## Finding the strain along [100] under uniaxial stress that gives ScAl2GaN4 (P4mm) a specified band gap

The task is to find the strain along [100] under uniaxial stress at which the band gap of ScAl2GaN4 (P4mm) reaches 0.55 eV, within 0.01 eV. This is answered by calculations with WC in FLEUR MaX-R8.1. All calculations use crystal structures that had previously been relaxed with PBE. Calculations can be carried out only at the following settings: -3, -2, -1 and 0 %.

At 0 %, the first calculation yields 0.73 eV. The first run, at the extreme setting, gave a value that was too high, which leaves only one direction open. The run at -1 % comes next and yields 0.68 eV. Taking the last two runs and assuming a straight line, the target is expected near -3.6 %. The nearest possible setting is -3 %, and it gives 0.55 eV. The target is thus met within the tolerance, and the search concludes after three runs.

All of the runs discussed above appear in the following table, in chronological order.

<table>
<tr><th>strain (%)</th><th>band gap (eV)</th></tr>
<tr><td>0</td><td>0.73</td></tr>
<tr><td>-1</td><td>0.68</td></tr>
<tr><td>-3</td><td>0.55</td></tr>
</table>